### Step by step: setting the minimum direct gap of SrCaF4 (R-3m) with the biaxial strain in the (0001) plane

For SrCaF4 (R-3m), we want to find the biaxial strain in the (0001) plane at which the minimum direct gap comes to 6.97 eV, within 0.01 eV. We answer this with calculations using PBE in GPAW 26.7.0. Before we look for an answer, keep in mind that calculations can only be run at a fixed set of settings, namely -1.5, 0, +1.5 and +3 %.

We begin at +1.5 %. This first run gives 6.86 eV. The value is below the target. With only one result, we do not yet know which direction raises it, so we try −1.5 % next and get 7.06 eV. A linear estimate from the last two runs puts the target at about −0.1 %. The nearest setting we can use is 0 %, which gives 6.96 eV. That result lies within the tolerance, and we can stop here. The search took three runs.